For 10 hafnium-doped crystals, the change in volume per atom is computed candidate by candidate with SevenNet-0+D3(BJ) in SevenNet until one reaches 1.27 % within 0.09 %. Previously calculated distances to the site's neighbours for all candidates are as follows.

```
candidate  crystal structure                      defect  mean distance to neighbours (Å)
TiSiC2                P6_3mc  Hf-doped, cell of 32 atoms                           2.1188
InAs             zinc blende  Hf-doped, cell of 54 atoms                           2.5642
Y2AlGaO6                  R3  Hf-doped, cell of 40 atoms                           2.1220
TaNb2N3                   Cm  Hf-doped, cell of 36 atoms                           2.2346
NaScSe2O6               Pnma  Hf-doped, cell of 40 atoms                           2.0791
YScTa2O8                  P2  Hf-doped, cell of 48 atoms                           2.1126
YScInN3                 P3m1  Hf-doped, cell of 24 atoms                           2.2535
BaTiO3                   R3m  Hf-doped, cell of 35 atoms                           2.0427
K2TaNbO6                 R3m  Hf-doped, cell of 40 atoms                           2.0823
Li2TaNbO6                 R3  Hf-doped, cell of 40 atoms                           2.0743
```

Previous results for hafnium-doped crystals establish a tendency for the change in volume per atom to be smaller where the distance to the site's neighbours is larger. The search makes use of this.

Starting with Hf-doped Li2TaNbO6, the change in volume per atom is 0.60 %.

The value falls short of the target. Hf-doped BaTiO3, whose distance to the site's neighbours is smaller at 2.0427 Å, is calculated next. It gives 1.34 %.

As this result lies within tolerance of the target value, this crystal is the one sought.